The task is to find, among 13 crystals that contain aluminium, a crystal with a formation energy of -0.10 eV/atom, give or take 0.02 eV/atom. Calculations with r2SCAN, carried out in GPAW, are made for one candidate after another. Before the search begins, it helps to recall the mean nearest-neighbour distance of each candidate, which earlier calculations have already provided. These values are given in the following table.

```
candidate   structure  mean nearest-neighbour distance (Å)
MnAlSbS           R3m                                2.446
AlGa3SbP3         R3m                                2.422
ZnAlPSe           R3m                                2.370
Al8Cu3Ir         C222                                2.526
Al2SbAs         P-6m2                                2.706
Al4SbAs3        P-43m                                2.500
Al3GaOs2           C2                                2.581
Al2GaSbAs2      I-4m2                                2.509
TaNb2Al2W3         C2                                2.605
AlWCN            P3m1                                1.957
AlGa2SbAs2      I-4m2                                2.505
Al8Cu3Ru         C222                                2.519
AlIn5As3P3         Cm                                2.531
```

In earlier results for crystals that contain aluminium, a larger mean nearest-neighbour distance has mostly been accompanied by a higher formation energy. We use this trend to decide which of the candidates to examine.

We start with TaNb2Al2W3, for which the calculation gives -0.15 eV/atom.

The result falls short of the target. We therefore choose Al2SbAs, with its larger mean nearest-neighbour distance of 2.706 Å, and the calculation gives -0.11 eV/atom.

With that, the search is over, since this crystal matches the target within the tolerance after two runs.